The volume per atom of ZnAlAsSe (R3m) is to reach 22.758 Å³, within 0.200 Å³, by a suitable choice of share of As replaced by Sb. Calculations with PET-MAD-S 1.6 in UPET find it. We may compute the crystal at 0, 33.3, 66.7 and 100 % and at no other setting.

Run 1, at 66.7 %, gives 25.086 Å³.

The value is above the target, but one point gives no direction. A second run at 100 % gives 26.299 Å³.

The last two runs, joined by a straight line, meet the target at about 3 %. At 0 %, the nearest setting, the result is 22.833 Å³.

Answer: 0 %, which gives 22.833 Å³. Three runs were needed in all.